To identify which of 12 crystals that contain titanium has a minimum direct gap of 4.0 eV within 0.1 eV, we compute the minimum direct gap of individual candidates sequentially with r2SCAN+rVV10 in VASP.

For each candidate, the volume per atom has been determined in earlier calculations. These values are collected below.

| candidate | volume per atom (Å³) |
|---|---|
| Ba2TiPbO6 (P4mm) | 14.296 |
| BaSrTi2O6 (P4/mmm) | 12.293 |
| Sr2ZrTiO6 (Pmm2) | 13.183 |
| Y2Ti2O7 (Fd-3m) | 11.655 |
| Hf3TiO8 (Pm-3m) | 10.250 |
| Mg2TiSiO6 (R3) | 9.394 |
| Ba2TiPbO6 (P4/mmm) | 14.094 |
| TiSnO3 (cubic perovskite) | 11.922 |
| Ba2ZrTiO6 (P4mm) | 13.830 |
| MgTiO3 (P4mm) | 12.196 |
| BaSrTi2O6 (P4mm) | 12.313 |
| HfTiS4 (P2/m) | 20.754 |

Within crystals that contain titanium, a larger volume per atom has mostly been found together with a smaller minimum direct gap in previous results, and this observation informs which candidate is examined next.

1. The search starts with BaSrTi2O6 (P4/mmm), which gives 2.3 eV.
2. The result being too low, the search proceeds to Mg2TiSiO6, whose volume per atom of 9.394 Å³ is smaller. It returns 3.9 eV.

This crystal is therefore the one sought, and the search ends after two runs.